The biaxial strain in its plane at which the minimum direct gap of GeBi2Te4 (single layer) equals 0.63 eV, to within 0.01 eV, is found by calculations in PySCF 2.15.1 with PBE. Before these calculations, the structures were relaxed with PBEsol. The calculations are restricted to the settings -0.5, 0, +0.5 and +1 %.

At 0 %, the first run yields 0.66 eV. The value lies above the target. With only one run, the direction is unknown, so −0.5 % is tried next. It yields 0.69 eV.

From the last two runs, a straight line puts the target near +0.50 %. Taking the closest setting, +0.5 %, gives 0.63 eV. The deviation from the target 0.63 eV is within the tolerance. The search ends here.